Calculations at the PBE+D4 level with VASP were used to find the strain along [001] under uniaxial stress for which the volume per atom of AlGa4SbAs4 (Imm2) equals 23.612 Å³ to within 0.020 Å³. The search is limited to the values -3.6, -2.4, -1.2 and 0 %, at which calculations can be performed.

The search was started at 0 %, where 23.863 Å³ was found. The value obtained so far was too high. Since stretching a crystal usually gives it more volume, the search moved to -1.2 %, which gave 23.763 Å³. The last step went in the right direction but not far enough, so -3.6 % was tried next. It gave 23.573 Å³. The target lies between the results at -3.6 % and -1.2 %, so -2.4 % was chosen next. It gave 23.665 Å³. No setting was found that meets the tolerance. The results for -3.6 % and -2.4 %, two neighbouring settings, lie on either side of 23.612 Å³. With 23.573 Å³, -3.6 % comes closest. Interpolating linearly between the two results gives an estimate of about -3.1 %.